Which of 11 crystals of space group P3m1 has an elastic constant C12 of 50.54 GPa, within 0.50 GPa? The elastic constant C12 is calculated with WC in SIESTA 5.4.2, one candidate at a time. The volume per atom of each candidate, known from earlier calculations, is listed below.

<table>
<tr><th>candidate</th><th>volume per atom (Å³)</th></tr>
<tr><td>In2AsP</td><td>27.120</td></tr>
<tr><td>Al2SbAs</td><td>26.378</td></tr>
<tr><td>CuBiNF</td><td>16.988</td></tr>
<tr><td>Ga2AsP</td><td>21.762</td></tr>
<tr><td>Mg2HgTe2Se</td><td>31.900</td></tr>
<tr><td>MgHgSe2</td><td>28.311</td></tr>
<tr><td>HgPbS2</td><td>29.451</td></tr>
<tr><td>Ga2SbAs</td><td>26.160</td></tr>
<tr><td>ZnSnTeSe</td><td>32.888</td></tr>
<tr><td>GeSn</td><td>29.345</td></tr>
<tr><td>B2SbAs</td><td>16.104</td></tr>
</table>

Within crystals of space group P3m1, earlier results show volume per atom and elastic constant C12 mostly moving in opposite directions, a larger volume per atom with a lower elastic constant C12. This guides the search. The first candidate is ZnSnTeSe, with an elastic constant C12 of 26.29 GPa. The value falls short of the target, so the next candidate has a smaller volume per atom. CuBiNF, at 16.988 Å³, gives 50.22 GPa. This meets the target within the tolerance, so the search ends here with this crystal.